The question is which of 10 crystals of space group R-3m that contain nitrogen has a longitudinal speed of sound of 5.85 km/s, within 0.07 km/s. The longitudinal speed of sound is calculated with PET-OMAD-S in UPET, one candidate at a time.

For every candidate, the mean atomic mass is already available. The list follows.

| candidate | mean atomic mass (u) |
|---|---|
| GaInN2 | 53.14 |
| ZrHf2N2 | 95.24 |
| Hf2Nb3N5 | 70.57 |
| Hf3Si3N8 | 52.27 |
| YSc2InN4 | 43.71 |
| Hf5CN4 | 96.05 |
| Nb3Ru2N5 | 55.09 |
| YAlN2 | 35.98 |
| Hf3Sn3N8 | 71.69 |
| Hf3Ge3N8 | 61.82 |

The choice of candidate relies on earlier results for crystals of space group R-3m that contain nitrogen. In those results, the longitudinal speed of sound is mostly lower where the mean atomic mass is higher.

The first crystal tried is Nb3Ru2N5, with a longitudinal speed of sound of 6.95 km/s. This is too high. So a crystal with a higher mean atomic mass is next: ZrHf2N2, with 95.24 u. It gives 5.40 km/s. This lies below the target. Next is Hf3Sn3N8, whose mean atomic mass is lower, at 71.69 u. Its result is 5.81 km/s. This crystal reaches 5.85 km/s within the tolerance. The search stops here.